Which biaxial strain in the (010) plane gives PtMo (Pmma) a mean nearest-neighbour distance of 2.7311 Å, within 0.0020 Å? Runs with PBE in SIESTA 5.4.2 are used to find it. Runs are available only at 0, +0.75, +1.5 and +2.25 %.

The first run, at 0 %, gives 2.7525 Å. The starting setting was the most extreme one available. Its value exceeded the target. Settings on the far side do not exist, so the search moved the other way. With +1.5 %, the value is 2.7315 Å. This value lies close enough to the target of 2.7311 Å. The search is complete.